### Ionisation energy as a selection criterion for films that contain tellurium

Among 8 films that contain tellurium, the one with an ionisation energy of 5.99 eV, within 0.08 eV, is sought. The ionisation energy is calculated with HSE06@PBE in GPAW for one candidate at a time. The geometries are those obtained from an earlier relaxation with LDA.

Values of band gap from earlier calculations are given for each candidate in the following table.

```
candidate       crystal structure    film  band gap (eV)
Zn2TeSe(11-20)               P3m1   4.1 Å           3.69
Ge5Te4S(010)                   Cm   4.1 Å           0.85
MgSnTeS(11-20)                R3m  18.3 Å           0.81
YBiTeO2(100)                 I4mm   7.8 Å           1.95
AgInTe2(110)                I-42d   4.5 Å           2.29
SnPbTe2(11-20)               R-3m   8.9 Å           0.92
MgCdTe2(11-20)               P3m1   6.8 Å           2.99
Cs2TeCl6(111)               Fm-3m   5.8 Å           3.38
```

For films that contain tellurium, it is known from earlier results that a larger band gap is mostly accompanied by a higher ionisation energy. This trend is used to select the next candidate. A first calculation is made for MgSnTeS(11-20), yielding 4.26 eV. The last result falls short of the target. A candidate with a larger band gap is therefore calculated: MgCdTe2(11-20) (2.99 eV), which yields 6.03 eV. With this result inside the tolerance, the crystal is identified as the one sought, after two runs.